The task is to find the biaxial strain in the (0001) plane at which AlBN2 (R3m) has a phonon-limited electron mobility at 300 K in the strained plane of 242.77 cm²/(V s), give or take 3.00 cm²/(V s). We use PBEsol in Quantum ESPRESSO 7.5 and try one setting after another. Mobilities combine HSE06 bands (VASP) with GGA electron–phonon couplings (Quantum ESPRESSO). Only -1.6, -0.8, 0, +0.8 and +1.6 % are available as settings for the runs, and any answer must be chosen from among them.

To get started, we calculate at -0.8 % and obtain 236.98 cm²/(V s). That lies below the target, and one run alone cannot tell us the direction. A second run at -1.6 % gives 244.56 cm²/(V s). That result is close enough to the target, 242.77 cm²/(V s), and the search ends after two runs. For a more precise answer, interpolation between the runs puts exactly 242.77 cm²/(V s) at about -1.411 %.